**Tuning the effective hole mass of Ge4Te2SeS (single layer) by biaxial strain in its plane**

Goal: an effective hole mass of 0.277 mₑ for Ge4Te2SeS (single layer), within 0.009 mₑ, by choice of biaxial strain in its plane. The runs are done with rev-vdW-DF2 in VASP. The calculations can be set up for the following settings and no others: 0, +1, +2 and +3 %.

The first run, at 0 %, gives 0.168 mₑ.

The first result, taken at an end of the range, was too low. This leaves only one direction open. Running with +1 % gives 0.205 mₑ.

From the last two runs, a linear estimate gives roughly +2.9 %. The nearest setting is +3 %, with a result of 0.354 mₑ.

The last two runs define a line that meets the target near +2.0 %. Running at +2 %, the nearest setting, gives 0.277 mₑ.

The value is close enough to the target, so the search ends after four runs.